This search looks for the biaxial strain in the (100) plane that gives HfSnTeSe3 (Cm) a density of 6.680 g/cm³, within 0.008 g/cm³. All runs use PBE+D3(BJ) in VASP 6.6.1. The choice is limited to 0, +1, +2 and +3 %. Runs at other settings are not possible.

The first run is at 0 %. It gives 6.832 g/cm³. Stretching a crystal usually lowers its density. The value so far is too high. So +2 % is tried next. It gives 6.713 g/cm³. A straight line through the last two runs reaches the target at about +2.6 %. The nearest available setting is +3 %. It gives 6.681 g/cm³. This lies within the tolerance. The search ends.